The aim was a band gap of 1.059 eV for NaRhO2 (R-3m), with a tolerance of 0.020 eV, reached by varying the biaxial strain in the (0001) plane. All runs were done in VASP 6.6.1 at the PBEsol level. Runs were available for -3, -1.5, 0, +1.5 and +3 %, and only for these.

A first run was made at 0 %. It gave 1.199 eV. The first value exceeded the target, and a second run at −1.5 % was needed to find the direction. It gave 1.264 eV. A linear estimate from the last two runs put the target at about +3.2 %. The run was made at +3 %, the closest setting available, and gave 0.946 eV. A straight line through the last two runs reached the target at about +1.4 %. The nearest available setting was +1.5 %, which gave 1.069 eV. This was within the tolerance, and the search ended after four runs.